Search among films with (100) faces that contain silicon for a given work function

This search covers 11 films with (100) faces that contain silicon. It seeks a work function of 3.928 eV (tolerance 0.030 eV) and calculates it with PBEsol in GPAW for one candidate at a time.

For each candidate, the mean nearest-neighbour distance from earlier calculations is as follows.

| candidate | crystal structure | film | mean nearest-neighbour distance (Å) |
|---|---|---|---|
| TiSiGe(100) | Fdd2 | 3.7 Å | 2.4905 |
| Na2AlTlSi2(100) | – | 8 Å, Tl at the surface | 2.7253 |
| PdPtSiGe(100) | Pmn2_1 | 8.9 Å | 2.4144 |
| Co2SiGe(100) | P2_1 | 8.9 Å | 2.3165 |
| LaCu2Si2(100) | I4/mmm | 8.2 Å | 2.5032 |
| W2MoSi4Ge2(100) | Fmm2 | 6.9 Å | 2.5444 |
| HfNiSiGe(100) | Pmn2_1 | 5.8 Å | 2.4552 |
| TiSi(100) | Cmmm | 10.8 Å | 2.6104 |
| ZrHfSiGe(100) | Pmn2_1 | 5.7 Å | 2.5744 |
| Mn2SiGe(100) | P2_1 | 13.7 Å | 2.3396 |
| Ti2Si3Ge(100) | C2 | 8.4 Å | 2.5394 |

Earlier results for films with (100) faces that contain silicon show that those with a larger mean nearest-neighbour distance mostly have a smaller work function. This guides the choice here.

TiSiGe(100) is run first and yields 3.981 eV.

That is too high, so a crystal with a larger mean nearest-neighbour distance is next: LaCu2Si2(100), at 2.5032 Å. It gives 3.927 eV.

This crystal is the one looked for, found after two runs.